Using MACE-MPA-0 in MACE, I searched for the pressure that gives AlGaO3 (Cm) a lattice parameter c of 5.78 Å, within 0.01 Å. I can give results for 0, 1.5, 3 and 6 GPa only, since these are the settings at which runs are possible.

I start at 1.5 GPa, which gives 5.76 Å. So far the result is too low, and pressure usually shortens the lattice parameters. I therefore tried 0 GPa next and got 5.78 Å. That is close enough to the target of 5.78 Å, and the search ends here.